Which of the crystals of three elements has the wanted density

The task is to find, among 12 crystals of three elements, a crystal with a density of 12.3 g/cm³, within 0.3 g/cm³. We calculate the density for one candidate after another, with PBEsol in VASP. Each candidate comes with a known mean atomic mass, listed here.

\begin{tabular}{lrr}
\hline
candidate & structure & mean atomic mass (u) \\
\hline
Cu4AuSn & C2 & 95.0 \\
Pd8SiPb3 & P-6m2 & 125.1 \\
LuYO3 & I4/mcm & 62.4 \\
W3S7O2 & Cmmm & 67.3 \\
Co2AgIr & P4/mmm & 104.5 \\
FeRu2Sn & Heusler & 94.2 \\
Ta2VC3 & P-6 & 74.8 \\
LiNi2Si & Heusler & 38.1 \\
CoRuSi4 & I4\_1/amd & 45.4 \\
Hf2InN & P6\_3/mmc & 121.5 \\
CsBiS2 & R-3m & 101.5 \\
CaMoO3 & Cmcm & 36.8 \\
\hline
\end{tabular}

In earlier results for crystals of three elements, crystals whose mean atomic mass is higher mostly have a density that is higher. This gives us a reasonable order in which to try the candidates.

The first candidate is W3S7O2, and its density comes out as 4.6 g/cm³. Since the value is too low, the next candidate should have a higher mean atomic mass. We take Pd8SiPb3, with 125.1 u, which gives 12.4 g/cm³. Since this falls within the tolerance, this crystal is the answer, found after two runs.